This search looks for the strain along [100] under uniaxial stress that brings the band gap of Al2GaPN2 (P2_1) to 2.540 eV within 0.007 eV. All runs use PBE in Quantum ESPRESSO 7.5. Runs are possible at 0, +1, +2 and +3 % only, so the answer has to be one of these settings.

With the setting at 0 %, the first result is 2.586 eV. Starting at the edge of the range produced a result that was too high. The search therefore continues on the one remaining side with +2 %, for which the calculation gives 2.518 eV. A straight line through the last two runs reaches the target at about +1.4 %. The nearest available setting is +1 %, which gives 2.554 eV. Since the target of 2.540 eV falls between the results for +1 % and +2 %, and no setting lies between these two, no run can meet the tolerance. Setting +1 % gives the closest value, 2.554 eV. Interpolating linearly, the target would be reached at about +1.4 %.